We search 13 crystals of space group P3m1 that contain phosphorus for one whose transverse speed of sound equals 5.2 km/s within 0.1 km/s. Each candidate in turn gets a calculation with PET-MAD-S 1.6 in UPET.

The known mean atomic mass of all candidates appears in the following table.

```json
[
  {"candidate": "AlIn2Sb2P", "mean atomic mass (u)": 88.52},
  {"candidate": "Al2InAsP4", "mean atomic mass (u)": 45.95},
  {"candidate": "In4SbAs2P", "mean atomic mass (u)": 95.23},
  {"candidate": "B3P2N", "mean atomic mass (u)": 18.06},
  {"candidate": "Al3P2N", "mean atomic mass (u)": 26.15},
  {"candidate": "Al2GaP3", "mean atomic mass (u)": 36.10},
  {"candidate": "Ga3P2N", "mean atomic mass (u)": 47.52},
  {"candidate": "GaB2P3", "mean atomic mass (u)": 30.71},
  {"candidate": "Al2InAsP2", "mean atomic mass (u)": 50.94},
  {"candidate": "In3P2N", "mean atomic mass (u)": 70.07},
  {"candidate": "GaIn2BiP2", "mean atomic mass (u)": 95.05},
  {"candidate": "GaInB2Sb2P2", "mean atomic mass (u)": 63.95},
  {"candidate": "Al3SbPN", "mean atomic mass (u)": 41.28}
]
```

Earlier results for crystals of space group P3m1 that contain phosphorus guide the search. In these crystals, the transverse speed of sound is mostly lower when the mean atomic mass is higher.

1. We begin with B3P2N and obtain 6.9 km/s.
2. The result lies above the target. We therefore turn to Al2InAsP2, whose mean atomic mass of 50.94 u is higher, and obtain 3.2 km/s.
3. A straight line through the last two results puts the target at a mean atomic mass of about 33.17 u. Among the crystals left, GaB2P3 comes nearest with 30.71 u, and it gives 5.2 km/s.

This value meets the target of 5.2 km/s, so the search has found its crystal.